For AlGaO3 (R3c), the minimum optical phonon frequency is to be brought to 183.0 cm⁻¹, within 0.7 cm⁻¹, by choice of biaxial strain in the (0001) plane. Each run is a calculation with LDA in the unnamed code. Runs can be carried out at 0, +1.2, +2.4 and +3.6 % and at no other setting.

First run: 0 %, result 197.2 cm⁻¹. The first run, made at the end of the available range, gave too high a value. This leaves the settings on one side only. Of these, +2.4 % is next, and it yields 187.8 cm⁻¹. From the last two runs, a straight line puts the target near +3.6 %. Taking the closest setting, +3.6 %, gives 182.8 cm⁻¹. This meets the target 183.0 cm⁻¹ within the tolerance. The search ends, having taken three runs.

The table below collects every run described so far, in the sequence in which they were performed.

| strain (%) | min. optical phonon at Γ (cm⁻¹) |
|---|---|
| 0 | 197.2 |
| 2.4 | 187.8 |
| 3.6 | 182.8 |